# Matching a set mean nearest-neighbour distance for AlBAsN (P-6m2) by varying the share of Al replaced by Ga

At which share of Al replaced by Ga does the mean nearest-neighbour distance of AlBAsN (P-6m2) come to 1.876 Å, within 0.001 Å? Calculations with PBE+D3(BJ), run in CP2K 2026.2, are used to find out. Runs can be carried out at 0, 25, 50, 75 and 100 %, and nowhere in between.

Starting at 25 %, the result is 1.878 Å. Too high, but with only one point the direction is unclear. A second run at 50 % gives 1.881 Å.

A straight line through the last two runs reaches the target at about 8 %. The nearest available setting is 0 %, which gives 1.876 Å. That is close enough to the target of 1.876 Å, and the search stops after three runs.